### Identifying a crystal with a specified band gap among crystals of space group R3m that contain nitrogen

The question is which of 9 crystals of space group R3m that contain nitrogen has a band gap within 0.060 eV of 1.495 eV. PBE+D3(BJ) calculations in SIESTA are done for one candidate at a time.

Values of the volume per atom from earlier calculations are available for the candidates and are summarised below.

\begin{tabular}{lr}
\hline
candidate & volume per atom (Å³) \\
\hline
GaAlN2 & 11.1 \\
Al2PN & 15.0 \\
In2BrN & 23.8 \\
GaInN2 & 13.8 \\
MgSiN2 & 10.9 \\
In2NCl & 22.5 \\
MgSnN2 & 14.5 \\
ZnSiN2 & 10.5 \\
In2IN & 26.1 \\
\hline
\end{tabular}

Among crystals of space group R3m that contain nitrogen, a larger volume per atom has mostly gone together with a smaller band gap in earlier results, and the choice was made accordingly.

In2NCl is calculated first. Its band gap is 0.711 eV. Since the value is too low, the next candidate should have a smaller volume per atom. Al2PN (15.0 Å³) is chosen and gives 0.000 eV. This result for Al2PN does not follow the rule of thumb, as it is further from the target. Other factors besides volume per atom must matter. Since the value is too low, the next candidate should have a smaller volume per atom. MgSiN2 (10.9 Å³) is chosen and gives 1.477 eV. This is the crystal being searched for, and the search ends after three runs.